Choosing the pressure at which MoO3 (Cmcm) attains a required lattice parameter a

We want the pressure at which MoO3 (Cmcm) has a lattice parameter a of 3.7627 Å, within 0.0010 Å. To find it, runs are made with rev-vdW-DF2 in VASP 6.6.1. Calculations can be run only at the following settings: 0, 1, 2 and 4 GPa.

At 2 GPa, the starting point, the result is 3.7576 Å. The value so far is too low. Since pressure usually shortens the lattice parameters, the next setting to try is 1 GPa, which gives 3.7627 Å. That is close enough to the target to count, and the search ends here.